## Screening crystals that contain arsenic for a wanted effective hole mass

This search covers 8 crystals that contain arsenic and looks for an effective hole mass of 0.209 mₑ within 0.020 mₑ, using OFR2 as implemented in VASP 6.6.1 for one candidate after another. For each candidate, the band gap is known from earlier calculations and is given in the following table.

| candidate | structure | band gap (eV) |
|---|---|---|
| Ba2TaAsO6 | Fm-3m | 2.253 |
| CsNa2As | Heusler | 1.027 |
| Be2SiGeAs4 | I-4 | 0.725 |
| KMg4As2P | P4/mmm | 1.261 |
| Al2GaCd3As3Se3 | Cm | 1.055 |
| Be2SiGeAs2P2 | P1 | 0.791 |
| CsMg4As2P | P4/mmm | 1.419 |
| RbMg4As2P | P4/mmm | 1.360 |

Earlier results for crystals that contain arsenic show that those with a larger band gap mostly have a larger effective hole mass. We use this to guide the choice among the candidates.

Our first calculation is for Be2SiGeAs2P2: 0.272 mₑ. That is too high, so next we take a crystal with a smaller band gap: Be2SiGeAs4, whose band gap is 0.725 eV. It gives 0.215 mₑ. The result lies within the tolerance, so this crystal is the one we wanted.